## Si3Sn2Pb3 (Pm): finding the biaxial strain in the (001) plane that gives a chosen mean nearest-neighbour distance

The aim here is to find the biaxial strain in the (001) plane that gives Si3Sn2Pb3 (Pm) a mean nearest-neighbour distance of 2.5960 Å, within 0.0010 Å. I ran the calculations with PBE in the unnamed code. Runs can be done at -2.4, -1.6, -0.8 and 0 % and at no other setting.

At 0 %, the first run gave 2.5989 Å. The value so far is too high. Since stretching a crystal usually moves its atoms apart, I moved to -1.6 %, which gave 2.5866 Å. The runs at -1.6 % and 0 % bracket the target. I tried -0.8 %, in between, and got 2.5927 Å. This search ended without a match. -0.8 % and 0 % are next to each other among the available settings, and their results enclose 2.5960 Å, yet both fall outside the tolerance. I record 0 % as the closest, with 2.5989 Å. Interpolating linearly between them puts the target at about -0.37 %.